We sought the pressure at which the elastic constant C11 of CaSe (rock salt) reaches 150.9 GPa to within 3.0 GPa, using PBEsol calculations in Quantum ESPRESSO 7.5. Runs are available at 0, 1.5, 3 and 6 GPa and at no other settings.

At 0 GPa, the initial run gave a value of 119.6 GPa.

An extreme setting was used for the first run, and its value fell short of the target. The remaining candidates therefore all lay to one side of it. Moving to 3 GPa gave 149.2 GPa.

With this value inside the tolerance, the search was concluded.